The objective was a lattice parameter c of 5.360 Å (tolerance 0.008 Å) for Sr2TaBiO6 (Pmm2), adjusted through the pressure. Runs were done in VASP with r2SCAN. No runs could be made outside the settings 0, 2, 4 and 6 GPa.

A first calculation at 4 GPa returned 5.318 Å.
Because pressure usually shortens the lattice parameters, and because the value so far was too low, the search continued with 2 GPa. This run gave 5.364 Å.
That value lay within the tolerance, and the search was closed.